# Finding the biaxial strain in the (001) plane that gives Pr2CuO4 (I4/mmm) the wanted strain normal to the plane

I want to know at which biaxial strain in the (001) plane the strain normal to the plane of Pr2CuO4 (I4/mmm) comes to 0.3 %, within 0.1 %. To find out, I run PBE calculations in VASP 6.6.1. The settings at which I am able to carry out runs are -1, -0.5, +0.5 and +1 %.

I begin at +1 %, which gives −0.5 %. My result is too low at this point. Since a crystal that is stretched in a plane usually gets thinner across it, the next setting should be +0.5 %. It gives −0.3 %.

A linear estimate based on the last two runs gives about −1.00 %. Since −1 % is the nearest setting available, I run it and find 0.6 %. From the last two runs, a straight line suggests about −0.50 %. I take −0.5 %, the nearest available setting, which gives 0.3 %. That meets the tolerance, and the search is complete.

For reference, here are all the runs from this section, in the order I carried them out.

\begin{tabular}{lr}
\hline
strain (\%) & normal strain (\%) \\
\hline
1 & -0.5 \\
0.5 & -0.3 \\
-1 & 0.6 \\
-0.5 & 0.3 \\
\hline
\end{tabular}